The aim is to find the biaxial strain in the (001) plane that brings the in-plane stress of TiWTe8 (P422) to -1.701 GPa, within a tolerance of 0.300 GPa. The calculations are carried out with PBEsol in GPAW. Calculations could be carried out only at the following settings: -2.4, -1.2, +1.2 and +2.4 %.

The series began at +1.2 %, with a result of 1.221 GPa. The present result is too high, and because more stretching needs more tensile stress, the appropriate side of the range is clear. The next run, at -2.4 %, returned -3.280 GPa. A straight line through the last two runs reaches the target at about -1.1 %. The nearest available setting, -1.2 %, gave -1.512 GPa. The result agrees with the target of -1.701 GPa within the tolerance, so no further runs are needed. The search took three runs.